### Selecting a crystal by effective electron mass from a set of crystals that contain tin

In this exercise we search among 12 crystals that contain tin for one whose effective electron mass is 0.67 mₑ within 0.02 mₑ. Each candidate is calculated in turn with GLLB-SC in GPAW. Before these calculations, the structures were relaxed with r2SCAN, a different method.

For each candidate, the minimum direct gap has been calculated before, and we gather these values in the table below.

```
candidate           minimum direct gap (eV)
Cd5SnSeS5 (Cm)                        2.705
Tl2SnAs2S6 (P-3)                      2.077
KYSn2O6 (Amm2)                        4.246
Sn3N4 (I-43d)                         1.133
SnSeS (I2_12_12_1)                    3.002
SnSiO4 (I-4)                          6.721
Si2Ge3Sn (Imm2)                       0.838
SnSiO4 (Pc)                           6.457
Rb2SnBr6 (Fm-3m)                      2.811
HfSnO4 (P4/nbm)                       5.529
BaSn2PbO6 (P4/mmm)                    3.888
ZrSnSe4 (I-4)                         2.173
```

Earlier results for crystals that contain tin show that those with a larger minimum direct gap mostly have a larger effective electron mass, and we use this to guide the choice among the candidates.

1. Beginning with BaSn2PbO6, we find 0.29 mₑ.
2. Since the result is too low, we choose SnSiO4 (I-4), whose minimum direct gap of 6.721 eV is larger. The calculation gives 0.67 mₑ.

So the answer is SnSiO4 (I-4), with 0.67 mₑ, found after two runs.